We looked for the pressure that brings the c-axis product of resistivity and mean free path of Ca2N (R-3m) to 173.70 ×10⁻¹⁶ Ω m², with a tolerance of 4.00 ×10⁻¹⁶ Ω m², using PBEsol in the unnamed plane-wave code. Our choice was restricted to the settings we could actually run, which were 0, 1, 2 and 3 GPa.

The first run, at 2 GPa, gives 195.50 ×10⁻¹⁶ Ω m².

The value is above the target, but from a single run we do not know in which direction to move. A second run at 1 GPa gives 218.87 ×10⁻¹⁶ Ω m².

The linear estimate from the last two runs is about 2.9 GPa. We used 3 GPa, the nearest available setting, which gives 176.12 ×10⁻¹⁶ Ω m².

This meets the target of 173.70 ×10⁻¹⁶ Ω m² within the tolerance, which ends the search.